The question for W8SiCN6 (Fmm2) is at which strain along [100] under uniaxial stress its density reaches 15.339 g/cm³, within 0.007 g/cm³. We answer it with PET-MAD-S 1.6 calculations in UPET. The calculations can be done at -3, -2, -1 and 0 % and at no other settings.

The search begins at 0 %, with a result of 15.250 g/cm³. Our current value was too low. Physics helps here: stretching a crystal usually lowers its density. That fixes the side of the next setting, -1 %, and the run there gave 15.297 g/cm³.

Drawing a straight line through the last two results puts the target at roughly -1.9 %. The next run was therefore at -2 %, the nearest available setting, and gives 15.340 g/cm³. That result falls inside the tolerance, and the search ends after three runs.